Finding a crystal with a given volume per atom among crystals that contain boron

Goal: among 12 crystals that contain boron, a crystal with a volume per atom of 12.79 Å³ (within 0.40 Å³). Each candidate was run singly with PBE in VASP.

Before the runs, the mean atomic mass of all candidates was available, as follows.

```
candidate   structure  mean atomic mass (u)
Na2ZrAlBO6        R3m                  24.6
Ga3Pt3BC         Amm2                 102.2
AlBN2             R3m                  16.5
Zn2Co6BN       P4/mmm                  50.9
NiB              Pnma                  34.8
Al3Ga2BAs6       P3m1                  56.7
Sc2Co7B3       P6/mmm                  44.6
ScB2N3           C2/m                  18.1
Ba2ZnB6O12        R-3                  28.4
Ho5Co21B4      P6/mmm                  70.2
DyErMnB2         Pnma                  81.3
FeBO3            R-3c                  22.9
```

Previous results for crystals that contain boron had shown that the volume per atom was mostly larger where the mean atomic mass was higher. This was used to pick candidates. Run 1 was on Zn2Co6BN. The volume per atom came to 10.61 Å³. Below target, so the search went to Ho5Co21B4, whose mean atomic mass of 70.2 u is higher. Result: 12.55 Å³. Its result lay within the tolerance, so this was the crystal looked for. The search ended after two runs.